Finding the biaxial strain in the (0001) plane at which ZrTiN2 (P-6m2) reaches a set maximum zone-centre phonon frequency without LO shift

For ZrTiN2 (P-6m2), find the biaxial strain in the (0001) plane at which the maximum zone-centre phonon frequency without LO shift comes to 679.66 cm⁻¹ within 0.60 cm⁻¹. Each run is a calculation with PET-OMAD-S in UPET. At settings other than -1.5, -0.75, 0, +0.75 and +1.5 %, no runs are possible.

The first run, at 0 %, gives 672.00 cm⁻¹. Too low so far. A second run at −0.75 %, needed to see the direction, gives 675.91 cm⁻¹. From the last two runs, a linear estimate gives about −1.47 %. Of the settings available, −1.5 % is nearest: 679.58 cm⁻¹. The search therefore ends here, after three runs, with a result close enough to 679.66 cm⁻¹.